We require the biaxial strain in the (0001) plane that brings the minimum direct gap of WSeS (P6_3mc) to 1.597 eV (tolerance 0.020 eV). Runs were made with PySCF at the LDA level. Before these calculations, all structures had been relaxed using PBE+D3(BJ). Runs are limited to -2, -1, 0, +1 and +2 %, and no intermediate settings are available.

At 0 % the result is 1.730 eV. The result exceeds the target, but one run cannot show the trend. A second run at -1 % gives 1.876 eV. On a linear estimate the target lies at roughly +0.9 %, so the next run was at +1 %. It gives 1.597 eV. This meets the target of 1.597 eV within tolerance. The search is complete after three runs.